# Target in-plane stress for TaCu3S4 (P-43m): search over biaxial strain in the (110) plane

At which biaxial strain in the (110) plane does the in-plane stress of TaCu3S4 (P-43m) come to 2.3 GPa, within 0.2 GPa? Calculations with PET-MAD-S 1.6 in UPET are used to answer this. Calculations are available only at the following settings: -3, -1.5, +1.5 and +3 %.

Run 1 is made at +1.5 % and gives 1.2 GPa. It is known that more stretching needs more tensile stress. As the value was too low, the search moved to +3 %, and the result was 2.2 GPa. The deviation from the target is within the tolerance. The search therefore ends.